**In search of the right strain along [0001] under uniaxial stress: the uniaxial stress of Cu3SeS2 (P-6m2)**

For Cu3SeS2 (P-6m2), I searched for the strain along [0001] under uniaxial stress that sets its uniaxial stress to -1.9 GPa, within 0.4 GPa, using LDA in SIESTA 5.4.2. Only the following settings could be computed: -2.4, -1.2, +1.2 and +2.4 %.

I started at +1.2 % and got 1.9 GPa.

So far the value was too high. It is well established that more stretching needs more tensile stress, so the next setting to try was -2.4 %, and it gave -4.1 GPa.

Drawing a straight line through the last two results, I expect the target near -1.1 %. I ran the closest available setting, -1.2 %, and got -2.0 GPa.

That is close enough to the target of -1.9 GPa, so the search ends after three runs.